The aim was to find the pressure at which the mean nearest-neighbour distance of ScAgO3 (P6_3cm) reached 2.018 Å, within 0.001 Å. This was done with LDA calculations in SIESTA. Only the settings 0, 2, 4 and 8 GPa were available for the runs.

At 0 GPa, the first run gave 2.039 Å.
At this stage the result was too high. It is known that pressure usually brings the atoms closer together, so the search moved to 4 GPa. There the value was 2.028 Å.
Drawing a straight line through the last two results placed the target near 7.6 GPa. The closest setting available was 8 GPa, and it gave 2.018 Å.
Since this fell within the tolerance, the search stopped after three runs.